For ZnTe (zinc blende), we look for the share of Zn replaced by Mg that gives a maximum zone-centre vibration frequency of 264.2 cm⁻¹ (within 0.5 cm⁻¹). Calculations with PBE in VASP 6.6.1 will tell us. Runs are possible at 0, 25, 50, 75 and 100 %, and at no other setting.

Run one, at 0 %, gives 167.9 cm⁻¹. We started at the extreme setting. The value was too low. So we can only move in one direction, and 25 % comes next. It gives 255.0 cm⁻¹. That step helped, but not enough. We take the next one in the same direction, to 75 %. It returns 265.1 cm⁻¹. The target lies between the results at 25 % and 75 %. So we try 50 %, which lies between them. It gives 263.9 cm⁻¹. That is within the tolerance, so the search ends. If we interpolate between runs, the exact value of 264.2 cm⁻¹ falls at about 56.2 %.